We sought which of 11 crystals of space group R-3m that contain palladium has a longitudinal speed of sound of 4.75 km/s, within 0.05 km/s, calculating the longitudinal speed of sound one candidate at a time with EAM in LAMMPS.

Table entries below give the mean nearest-neighbour distance of each candidate as known from earlier calculations.

| candidate | mean nearest-neighbour distance (Å) |
|---|---|
| Ni2PdPt | 2.60 |
| Fe4Pd | 2.47 |
| Fe4Pd3 | 2.59 |
| Co2NiPd | 2.52 |
| FePd4 | 2.67 |
| Co2Ni2Pd | 2.51 |
| AuPd4 | 2.75 |
| Pd5Pt3 | 2.74 |
| Zr2FePd3 | 2.75 |
| Co2Ni4Pd | 2.50 |
| Co4Ag3Pd | 2.70 |

Since earlier results for crystals of space group R-3m that contain palladium show that a larger mean nearest-neighbour distance mostly goes with a lower longitudinal speed of sound, the candidates are chosen with this in mind.

Calculated first, Co2Ni2Pd has a longitudinal speed of sound of 5.20 km/s.

As the result is too high, Ni2PdPt was taken next because of its larger mean nearest-neighbour distance, 2.60 Å, and it gives 4.32 km/s.

On a linear estimate, the target should be met at a mean nearest-neighbour distance near 2.56 Å. Fe4Pd3, with a mean nearest-neighbour distance of 2.59 Å, is the nearest of the remaining crystals and gives 4.73 km/s.

This matches the target of 4.75 km/s within the tolerance, so this crystal is the one in question.